Here is the question. At which pressure does the density of TiSiO4 (F-43m) reach 1.923 g/cm³, within 0.005 g/cm³? We answer it with WC calculations in ABINIT. Nothing between the listed points is computed. The available settings are 0, 2, 4 and 6 GPa.

At 0 GPa, the first run gives 1.889 g/cm³. Right now we are too low. From physics, pressure raises the density. So the next run should use 4 GPa. That run gives 1.951 g/cm³. Draw a straight line through the last two runs. It hits the target at about 2.2 GPa. The nearest setting we can use is 2 GPa, and it gives 1.920 g/cm³. That is close enough to the target. The search took three runs.